Question: at which biaxial strain in the (10-10) plane does Ru7B3 (P6_3mc) reach an in-plane stress of -5.194 GPa, to within 1.000 GPa? The answer comes from PBEsol calculations run in VASP 6.6.1. The available runs cover -2, -1, +1 and +2 %, and nothing in between or beyond.

Starting at +1 %, we get 4.873 GPa. So far the result is too high. We know that more stretching needs more tensile stress, so the search moves to -2 %. That run gives -10.461 GPa. The last two points, joined by a straight line, hit the target at about -1.0 %. At -1 %, the nearest setting on offer, the result is -5.133 GPa. This lands within the tolerance around the target of -5.194 GPa, so no further runs are needed.